We're looking through 12 crystals that contain nitrogen for a minimum direct gap of 1.114 eV, with a tolerance of 0.090 eV. The minimum direct gap of each candidate is calculated with PW91 in SIESTA as we go. One thing to keep in mind is that the structures were relaxed beforehand with a different method, PBEsol.

Already known for each candidate is its mean atomic mass, shown below.

| candidate | mean atomic mass (u) |
|---|---|
| Ge3N4 (Fd-3m) | 39.13 |
| Ga3InN4 (C2/m) | 47.50 |
| Sc4AlBN6 (P3m1) | 25.14 |
| Y2Sc2InN5 (R3m) | 45.26 |
| Al2GaInN4 (I-4) | 36.82 |
| AlIn2N3 (Cmc2_1) | 49.77 |
| Si2N2O (Cmc2_1) | 20.04 |
| GaB2PN2 (Cm) | 25.06 |
| Hf3Si3N8 (Pm) | 52.27 |
| ScAlInN3 (I4mm) | 38.13 |
| Sr3AsN (Pnma) | 70.36 |
| GaAlN2 (Pna2_1) | 31.18 |

Going by earlier results for crystals that contain nitrogen, those whose mean atomic mass is higher mostly have a minimum direct gap that is smaller. That steers the next pick.

Our first calculation is for Al2GaInN4, which comes to 2.258 eV.

The value is too high. A crystal with a higher mean atomic mass is taken next, AlIn2N3 (49.77 u), and gives 1.115 eV.

That matches 1.114 eV, so the search ends here after two runs.